The mean nearest-neighbour distance of ZnCdSeS (P3m1) as a function of strain along [0001] under uniaxial stress: locating a target value

Using PBEsol in VASP, we search for the strain along [0001] under uniaxial stress at which the mean nearest-neighbour distance of ZnCdSeS (P3m1) equals 2.452 Å, give or take 0.001 Å. Since calculations could be done at 0, +1.2, +2.4 and +3.6 % only, the question must be answered among these values.

We begin at +1.2 % and obtain 2.446 Å. The value so far is too low. Since stretching a crystal usually moves its atoms apart, the next setting to try is +2.4 %, which gives 2.452 Å. Since this is within the tolerance of the target value, the search is complete after two runs.